The target is a lattice parameter a of 3.8925 Å for BaMnAsP (I4/mmm), with an accepted deviation of 0.0020 Å. The required pressure is found from a series of PBEsol calculations in VASP. Calculations can be performed only at 0, 0.5, 1 and 2 GPa.

The first run is made at 0 GPa and gives 3.9174 Å. The next setting is 1 GPa, since the value so far is too high and pressure usually shortens the lattice parameters. The run with 1 GPa returns 3.8924 Å. This is within the tolerance around the target of 3.8925 Å, and the search is ended after two runs.